For CdNi2Pb (P-6m2), the share of Cd replaced by Hg is sought at which the mean nearest-neighbour distance comes to 2.6620 Å, with a tolerance of 0.0008 Å. The runs are PET-OMat-S calculations performed in UPET. Only the settings 0, 33.3, 66.7 and 100 % are accessible to the calculations.

Starting at 100 %, the calculation returns 2.6734 Å. The search began at an extreme of the available settings. The value obtained there was too high, which leaves only settings on one side. Of these, 33.3 % is taken next and gives 2.6620 Å. Since this is within the tolerance, the search terminates here, having required two runs.